The aim was to find the pressure at which the minimum direct gap of CdS (wurtzite) came to 1.18 eV, within 0.01 eV. The runs used PBE in FLEUR. Only a fixed set of settings was available for the simulations: 0, 1, 2, 3 and 4 GPa.

The first run, at 0 GPa, gave 1.11 eV. Since the first run, at one end of the settings, had landed too low, the remaining candidates all lay on one side of it. The calculation at 2 GPa followed and returned 1.19 eV. This matched 1.18 eV closely enough, and the search was complete. Interpolated from the runs, the setting for exactly 1.18 eV came out at about 1.75 GPa.